Problem: 10 crystals of two elements are candidates for an electronic permittivity of 4.22, within 0.20. We calculate them one by one with r2SCAN in the unnamed plane-wave code. From earlier calculations, the candidates have the following values of band gap.

```
candidate           band gap (eV)
GaP (wurtzite)                1.7
ZnSe (zinc blende)            1.9
MgC2 (C2/m)                   2.8
SrS (rock salt)               2.9
SrO2 (I4/mmm)                 3.5
InF3 (R-3c)                   5.1
MgSe (NiAs type)              3.1
GeO2 (Pbca)                   2.9
SiO2 (P6_522)                 6.4
MgO2 (Pa-3)                   4.7
```

Earlier results for crystals of two elements show that a larger band gap mostly goes with a lower electronic permittivity. This guides the choice.

We start with GaP: 9.19. The result is above the target, so we move to a larger band gap and take InF3, at 5.1 eV. Result: 2.23. Too low, so the next pick has a smaller band gap: SrO2, 3.5 eV, giving 3.10. This is too low, so a crystal with a smaller band gap comes next: MgC2, with a band gap of 2.8 eV. It gives 4.19. Its value matches 4.22 within the tolerance, so this is the crystal looked for.